# Biaxial strain in the (0001) plane needed for the target minimum direct gap of GeBi2Te4 (R-3m)

Goal: the biaxial strain in the (0001) plane at which the minimum direct gap of GeBi2Te4 (R-3m) reaches 0.449 eV, within 0.009 eV. Calculations with rev-vdW-DF2 in VASP answer this. Runs are possible only at -1, 0, +1 and +2 %.

Run 1 at 0 % gives 0.501 eV.

This is too high, and one run does not show which way to go, so a second run follows at +1 %. It gives 0.448 eV.

That lies within tolerance of the target of 0.449 eV. The search ends after two runs.